Goal: a mean nearest-neighbour distance of 2.58 Å (within 0.01 Å) for Cd4Te2SeS (Cm), to be reached by adjusting the share of Cd replaced by Zn. All runs used PET-OMat-S in UPET. Only the settings 0, 12.5, 50, 87.5 and 100 % were available for runs.

A first calculation at 0 % gave 2.70 Å. The first run had used a setting at one end of the range, and its result was too high. Only settings on one side were left, so 50 % came next. It gave 2.57 Å. This result was close enough to the target of 2.58 Å, within the tolerance, and the search was finished.